# Choosing a crystal with a set band gap from a group of films that contain aluminium

Among 13 films that contain aluminium, the aim was to find one with a band gap of 2.133 eV, within 0.090 eV. Each candidate was calculated separately with PBEsol in VASP 6.6.1. The following table gives the mean nearest-neighbour distance of the candidates, which had been calculated earlier.

```
candidate         crystal structure                    film  mean nearest-neighbour distance (Å)
Al2NiCuPt(11-20)               P3m1                   6.1 Å                               2.4313
AlGaAsN(11-20)                  R3m                   3.6 Å                               1.9716
Al2NiCu(110)                 P4/mmm                   8.2 Å                               2.4628
Al3Cu2(0001)                  P-3m1                  15.0 Å                               2.4760
AlGa2N3(010)                   Imm2                  18.9 Å                               1.8958
Al2Sn(100)                        –  9 Å, Al at the surface                               2.9057
Al4CuPt(110)                   Cmme                   6.6 Å                               2.4688
Li2AlGaO4(010)                 C2/m                   7.1 Å                               1.8960
Al2In2AsN3(010)                  Cm                   8.8 Å                               2.0008
GaAlN2(11-20)                   R3m                   4.7 Å                               1.8357
AlInP2(11-20)                   R3m                   4.0 Å                               2.3514
Al2Ga3P5(11-20)                 R3m                   7.7 Å                               2.3324
AlGa4Sb5(100)                  Imm2                   4.3 Å                               2.6075
```

Earlier results for films that contain aluminium showed that those with a larger mean nearest-neighbour distance mostly had a smaller band gap, and this was used to guide the choice of candidates.

1. First, Li2AlGaO4(010) was calculated, giving a band gap of 2.671 eV.
2. Since the result was above the target, I moved to a larger mean nearest-neighbour distance and took Al2In2AsN3(010) (2.0008 Å). This gave 0.576 eV.
3. This was too low, so a crystal with a smaller mean nearest-neighbour distance was chosen next: AlGaAsN(11-20), whose mean nearest-neighbour distance was 1.9716 Å. It gave 2.117 eV.

This matched the target of 2.133 eV, and the search was stopped.